**Progress on finding the biaxial strain in the (001) plane that gives SnO2 (rutile) the wanted minimum direct gap**

At what biaxial strain in the (001) plane does the minimum direct gap of SnO2 (rutile) come to 1.889 eV, within 0.009 eV? To answer this, we ran calculations with G0W0@PBEsol in VASP 6.6.1 at a sequence of settings. All calculations start from structures that had previously been relaxed with PBE. Only the settings -1.5, -1, -0.5 and 0 % were available for runs, and no values between them have been computed.

A first run at -0.5 % yielded 1.828 eV. That was lower than wanted, but one run could not show which way to go, so we probed at -1.5 % as well and found 1.951 eV. The last two runs, joined by a straight line, point to about -1.00 %. At -1 %, the nearest setting we could use, the calculation gave 1.891 eV. That is close enough to the target of 1.889 eV, and no further runs were needed.